The aim is to find the share of Ni replaced by Pt at which ScNi (CsCl type) has a transverse speed of sound of 2.61 km/s, within 0.08 km/s. The transverse speed of sound is calculated with PET-OMAD-S in UPET 0.3.1. Calculations are available only at 0, 33.3, 66.7 and 100 %.

A first calculation at 100 % gives 1.88 km/s. The first run sat at the limit of the available settings and fell short of the target. The next run, with 33.3 %, gives 2.46 km/s. The value moved toward the target without reaching it. A run further on, at 0 %, gives 2.87 km/s. No setting meets the target. The target lies between the results for the neighbouring settings 0 % and 33.3 %, but neither is within the tolerance. The closest is 33.3 %, with 2.46 km/s. Linear interpolation between the two results reaches 2.61 km/s at about 21 %.